At which strain along [010] under uniaxial stress does the volume per atom of Al2Ga2AsP3 (Amm2) come to 21.41 Å³, within 0.01 Å³? Runs with CHGNet 0.3.0 in the chgnet package were made to find out. Runs were possible only at the following settings: -2.4, -1.2, 0, +1.2 and +2.4 %.

The first run, at +2.4 %, gave 21.53 Å³. The next setting, +1.2 %, was chosen on the side indicated by the fact that stretching a crystal usually gives it more volume, as the value so far was too high. It gave 21.48 Å³. The last two runs, joined by a straight line, met the target near -0.5 %. The next run used 0 %, as near as was available, and gave 21.41 Å³. This was close enough to 21.41 Å³, and the search was closed after three runs.